To locate the strain along [001] under uniaxial stress that brings the mean nearest-neighbour distance of NbTe4 (P4/mcc) to 2.9038 Å (tolerance 0.0007 Å), we carried out a series of r2SCAN calculations with GPAW 26.7.0. Calculations are available only at the following settings: 0, +0.75, +1.5 and +2.25 %.

The search started at 0 % with a result of 2.8951 Å. It is known that stretching a crystal usually moves its atoms apart. As the value so far was too low, the search moved to +1.5 %, where the result was 2.9017 Å.

A linear estimate from the last two results places the target near +1.98 %. At the closest available setting, +2.25 %, we obtain 2.9050 Å. Although the target of 2.9038 Å is bracketed by the results at the adjacent settings +1.5 % and +2.25 %, neither result lies within the tolerance. Of the two, +2.25 % comes closest, giving 2.9050 Å. Interpolating linearly between them places the target near +1.98 %.